# Finding the share of Ni replaced by Cd at which NiO (single layer) reaches a target lattice parameter a

The aim of this numerical experiment is to find the share of Ni replaced by Cd at which the lattice parameter a of NiO (single layer) reaches 3.1166 Å, within 0.0200 Å, using PBEsol calculations in SIESTA. Within the present set of calculations, the setting can take only the values 0, 25, 50 and 100 %, and values in between are not accessible.

A first calculation at 50 % gives a value of 2.9346 Å. The result lies below the target. One run alone does not reveal the direction in which to move, so we try 0 % next and obtain 2.6699 Å.

Drawing a straight line through the two most recent results, we estimate that the target is reached near 84 %. We therefore run at 100 %, the closest available setting, and obtain 3.1205 Å. The result therefore agrees with the target of 3.1166 Å within the tolerance, and no further runs are needed.